For SiC (P6_3mc), we search for the biaxial strain in the (10-10) plane that gives a volume per atom of 10.459 Å³ within 0.020 Å³, using PBEsol in Quantum ESPRESSO 7.5. The data set contains runs at -0.8, 0, +0.8 and +1.6 % only.

The first run, at 0 %, gives 10.331 Å³. Because the value is too low and stretching a crystal usually gives it more volume, the search chooses +1.6 % next. That run returns 10.607 Å³. A straight line through the two latest runs hits the target at roughly +0.74 %. At +0.8 %, the nearest available setting, the result is 10.468 Å³. The result is close enough to the target, and no further run is needed.

Here, in chronological order, are all the runs covered above.

| strain (%) | volume per atom (Å³) |
|---|---|
| 0 | 10.331 |
| 1.6 | 10.607 |
| 0.8 | 10.468 |